## Setting the minimum direct gap of Cs2PtBr6 (Fm-3m) through the thickness of a film with (110) faces

At which thickness of a film with (110) faces does the minimum direct gap of Cs2PtBr6 (Fm-3m) come to 1.555 eV, within 0.008 eV? I answered this with calculations using r2SCAN in GPAW 26.7.0. Only 3.8, 7.5, 11.3 and 15 Å can be used as settings.

I started at 7.5 Å, which gives 1.881 eV. The first result exceeds the target. To find out which way to go, I made a second run at 15 Å and obtained 1.553 eV. That is close enough to the target of 1.555 eV, and no further runs were needed.